This section records a search among 13 crystals that contain gallium for one with a formation energy of -0.390 eV/atom, within 0.030 eV/atom. Each candidate was calculated in turn with PET-OMat-S+D3(BJ) in UPET 0.3.1. The table below gives the known mean atomic mass of every candidate.

| candidate | structure | mean atomic mass (u) |
|---|---|---|
| TaGaC2 | P6_3mc | 69 |
| Ga4In3P7 | R3m | 60 |
| AlGa2N3 | R3 | 35 |
| ScAl2GaIn2N6 | Cm | 40 |
| TaGaCl8 | P2 | 53 |
| GaAlP2 | R3m | 40 |
| Ga2CdSiAs4 | I-42m | 72 |
| YScGa2N4 | P4mm | 41 |
| Ti2GaNi2P | R3m | 52 |
| AlGa3In2N6 | P31m | 46 |
| AlGa3In4Se6S2 | P3m1 | 77 |
| GaIn2P3 | P3m1 | 65 |
| Ga2TeSe | P3m1 | 87 |

For crystals that contain gallium, earlier results indicate that a higher mean atomic mass mostly goes with a higher formation energy, and I chose the candidates with this in mind.

The first candidate is AlGa3In4Se6S2, and its formation energy comes out as -0.541 eV/atom.

Since the result is too low, the next candidate has a higher mean atomic mass. I chose Ga2TeSe (87 u), which gives -0.408 eV/atom.

I therefore take this crystal as the answer to the search, after two runs in total.